Tuning the volume per atom of IrO2 (rutile) through the biaxial strain in the (001) plane

To find out at which biaxial strain in the (001) plane the volume per atom of IrO2 (rutile) equals 10.710 Å³ to within 0.040 Å³, a series of PBE calculations was run in CP2K. Only the settings -2.4, -1.2, 0, +1.2 and +2.4 % were available for the runs.

The first run, at 0 %, gives 10.817 Å³. Physics gives a clear hint here: stretching a crystal usually gives it more volume. With the value too high, the next setting to try was −2.4 %, and it produced 10.455 Å³.

The last two runs give a straight line that meets the target at roughly −0.7 %, and the run at the closest available setting, −1.2 %, gives 10.636 Å³. Neither −1.2 % nor 0 % meets the tolerance, although the target of 10.710 Å³ lies between their results and the two settings are neighbours. The closest result is 10.636 Å³, from −1.2 %. Drawing a straight line between both results gives about −0.7 % for the target.

The following table brings together each of these runs, listed in the order they were done.

| strain (%) | volume per atom (Å³) |
|---|---|
| 0 | 10.817 |
| −2.4 | 10.455 |
| −1.2 | 10.636 |